# Which of the films with (100) faces has the wanted electron affinity

Goal: an electron affinity of 1.89 eV, with a tolerance of 0.10 eV. Candidates: 16 films with (100) faces. Method: r2SCAN+D3(BJ)-ATM in the unnamed plane-wave code, one crystal per run. Known from earlier calculations, the band gap values of the candidates are as follows.

```json
[
  {"candidate": "Sr2ZnCu2S2O2(100)", "crystal structure": "I4/mmm", "film": "6.0 Å", "band gap (eV)": 0.74},
  {"candidate": "Ag3AsS4(100)", "crystal structure": "Pmn2_1", "film": "7.7 Å", "band gap (eV)": 1.85},
  {"candidate": "Ag2S3(100)", "crystal structure": "Fdd2", "film": "12.0 Å", "band gap (eV)": 1.18},
  {"candidate": "ScHfTaO6(100)", "crystal structure": "P4_2nm", "film": "4.8 Å", "band gap (eV)": 4.51},
  {"candidate": "MgGeN2(100)", "crystal structure": "Pna2_1", "film": "8.3 Å", "band gap (eV)": 1.73},
  {"candidate": "ZnHg2TeS2(100)", "crystal structure": "Imm2", "film": "8.6 Å", "band gap (eV)": 1.48},
  {"candidate": "CsCSN(100)", "crystal structure": "Pnma", "film": "12.3 Å", "band gap (eV)": 4.88},
  {"candidate": "SrCu2S2(100)", "crystal structure": "I4/mmm", "film": "11.2 Å", "band gap (eV)": 0.57},
  {"candidate": "AgSbS(100)", "crystal structure": "Pnma", "film": "18.5 Å", "band gap (eV)": 0.40},
  {"candidate": "Al2GaInN4(100)", "crystal structure": "I-4", "film": "11.4 Å", "band gap (eV)": 0.63},
  {"candidate": "Al2O3(100)", "crystal structure": "C2/m", "film": "17.4 Å", "band gap (eV)": 5.27},
  {"candidate": "BiVO4(100)", "crystal structure": "I4_1/amd", "film": "7.3 Å", "band gap (eV)": 3.42},
  {"candidate": "In2AgAsSe2(100)", "crystal structure": "I-4m2", "film": "4.3 Å", "band gap (eV)": 0.59},
  {"candidate": "BaZrO3(100)", "crystal structure": "I4/mcm", "film": "6.0 Å", "band gap (eV)": 4.08},
  {"candidate": "Mg2ZnCd2S5(100)", "crystal structure": "Imm2", "film": "4.0 Å", "band gap (eV)": 2.99},
  {"candidate": "Ga2InAs3(100)", "crystal structure": "Imm2", "film": "6.1 Å", "band gap (eV)": 0.60}
]
```

In earlier results on films with (100) faces, band gaps and electron affinities mostly move in opposite directions: a larger band gap, a smaller electron affinity. That guides the choice.

First up: Al2GaInN4(100). Result: 4.42 eV. The last result is above the target, so the search moves to a larger band gap. ScHfTaO6(100), with 4.51 eV, gives 3.52 eV. Too high. A crystal with a larger band gap comes next: Al2O3(100), at 5.27 eV. It gives 1.86 eV. This is the crystal that was looked for.